Which of 13 crystals that contain lithium has a formation energy of -1.16 eV/atom, within 0.10 eV/atom? To find out, the formation energy is calculated with PBEsol in Quantum ESPRESSO 7.5 for one candidate at a time. For every candidate the volume per atom is already known from earlier calculations. The table below collects these values.

```
candidate,volume per atom (Å³)
LiScS2 (R-3m),17.254
Li5In3O4 (C2/m),13.266
LiAg5Sn2 (Pm),17.669
Li2Mg (cubic Laves),19.688
Na2Li3F5 (I4/mmm),10.130
Li2FeP2S6 (P312),17.901
LiNbS3 (P4mm),24.110
NaLiSi2 (Imm2),25.293
Li3VO4 (Pmn2_1),10.485
Li2AgF3 (P-3m1),9.878
K4Li4TeS3 (I4mm),23.018
LiCr4BiO8 (I-4m2),11.077
Li2La2Si2Ge (Cmc2_1),20.567
```

Among crystals that contain lithium, a larger volume per atom has mostly gone together with a higher formation energy in earlier results, and the search makes use of this. Calculated first, LiNbS3 has a formation energy of -0.85 eV/atom. The result lies above the target. The next candidate therefore has a smaller volume per atom, namely K4Li4TeS3 at 23.018 Å³, and gives -1.19 eV/atom. With this result inside the tolerance, the search among the crystals stops here.